This section seeks the biaxial strain in the (11-20) plane at which LiTiS2 (P-3m1) attains a density of 3.07 g/cm³, to within 0.01 g/cm³, using r2SCAN as implemented in the unnamed code. Calculations are available only at -0.8, 0, +0.8 and +1.6 %, so the answer can be given only in terms of these settings.

At 0 %, the initial run produces 3.11 g/cm³. The present value is too high. Given that stretching a crystal usually lowers its density, the appropriate step is towards +1.6 %, and the run at that setting returned 3.03 g/cm³.

Drawing a straight line through the two most recent runs places the target at roughly +0.80 %, so the next run is made at the nearest available setting, +0.8 %, and gives 3.07 g/cm³. The result is thus within the tolerance, which concludes the search after three runs.